The task is to find the share of Sn replaced by Hf at which the effective hole mass of SnO2 (rutile) reaches 1.762 mₑ, within 0.030 mₑ. Calculations with PBEsol in ABINIT answer this. Calculations are available only at 0, 25, 50, 75 and 100 %.

At 0 %, the first run gives 1.417 mₑ. A value that is too low came from the first run. That run used a setting at the end of the range. The remaining candidates all lie on one side. 50 % comes next. The result is 1.778 mₑ. This is within the tolerance. The search ends here. The runs interpolate to about 47.8 % for a value of exactly 1.762 mₑ.